## Finding the share of Se replaced by S that gives TaNbW2Se8 (Pmm2) a chosen density

We want the density of TaNbW2Se8 (Pmm2) to come to 6.65 g/cm³, within 0.08 g/cm³, and ask which share of Se replaced by S achieves this. The answer comes from r2SCAN+D3(BJ) calculations in VASP. We can carry out runs at 0, 25, 62.5, 87.5 and 100 % and at no other settings.

At 62.5 %, the starting point, the result is 7.30 g/cm³. The value is too high, but from one run we cannot tell the direction. So we try 87.5 %, which gives 6.88 g/cm³.

We moved in the right direction, but too little. The next run, further on at 100 %, gives 6.66 g/cm³. This is within the tolerance, and the search ends here after three runs.